At which pressure does the mean nearest-neighbour distance of SrHfAl2O6 (R32) reach 1.9638 Å, within 0.0007 Å? SevenNet-0 calculations in SevenNet 0.13.0 are used to find out. Runs are available only at 0, 1.5, 3 and 4.5 GPa.

The first run, at 0 GPa, gives 1.9687 Å.

Because pressure usually brings the atoms closer together, a value that is too high calls for a move toward 3 GPa. That run gives 1.9589 Å.

A straight line through the last two runs reaches the target at about 1.5 GPa. The nearest available setting, 1.5 GPa, gives 1.9637 Å.

The search is complete after three runs, since this value is within the tolerance.